Among 9 crystals that contain germanium, one with a Young's modulus of 303.79 GPa, within 10.00 GPa, is to be found. Candidates are calculated one by one with MACE-MPA-0+D3(BJ) in MACE. We start from known values. The volume per atom of each candidate has been calculated before, and the table shows the results.

| candidate | volume per atom (Å³) |
|---|---|
| Si2GeSnO8 (P2/m) | 9.371 |
| Zn2GePb2O8 (C2/m) | 13.398 |
| HfGe5N4O6 (Cm) | 11.459 |
| GeBiTe3 (P-31m) | 32.368 |
| SiGe2SnO8 (Pm) | 9.811 |
| Mg4ZrGeO8 (I-4) | 13.177 |
| Be2SiGeAsP3 (P1) | 17.154 |
| HfGeO4 (Cmmm) | 11.021 |
| SiGeSn2O8 (P-1) | 10.410 |

For crystals that contain germanium, earlier results suggest that the Young's modulus tends to be lower when the volume per atom is larger. We let this guide the search. A calculation for SiGe2SnO8 comes first and yields 328.82 GPa. Since the value is too high, we look for a larger volume per atom. HfGe5N4O6, at 11.459 Å³, gives 180.33 GPa. Drawing a straight line through the last two points, we expect the target near a volume per atom of 10.089 Å³. The closest remaining candidate is SiGeSn2O8, at 10.410 Å³, which yields 300.21 GPa. The result fits the target of 303.79 GPa, so this is the crystal we wanted. In all, the search took three runs.